The question here is the biaxial strain in the (11-20) plane at which MoN (NiAs type) attains a mean nearest-neighbour distance of 2.1728 Å, within 0.0010 Å, and it is answered by calculations with WC in SIESTA 5.4.2. Runs could be performed at 0, +0.75, +1.5 and +2.25 % and at no other settings.

Starting at +2.25 %, the value obtained is 2.1886 Å. Here the value was too high, and stretching a crystal usually moves its atoms apart. The next setting chosen on that basis was +0.75 %, giving 2.1733 Å. The result falls within the tolerance, which concluded the search.